The question here is which biaxial strain in the (100) plane brings the density of states near the Fermi level of CrWB2 (Amm2) to 0.658 states/eV per atom within 0.006 states/eV per atom, and we address it with LDA in VASP. Runs were possible at -1.2, 0, +1.2 and +2.4 % and at no other settings, which limits the question to these points.

A first calculation at 0 % gives 0.564 states/eV per atom. The result lies below the target, and with only one run the direction is unknown, so a second run follows at −1.2 %, giving 0.539 states/eV per atom. The previous step moved away from the target, so we turn to +1.2 %, on the opposite side, which yields 0.605 states/eV per atom. From the last two runs, a linear estimate puts the target at roughly +3.1 %. At +2.4 %, the closest setting available, the result is 0.659 states/eV per atom. This meets the target of 0.658 states/eV per atom within the tolerance, and the search stops.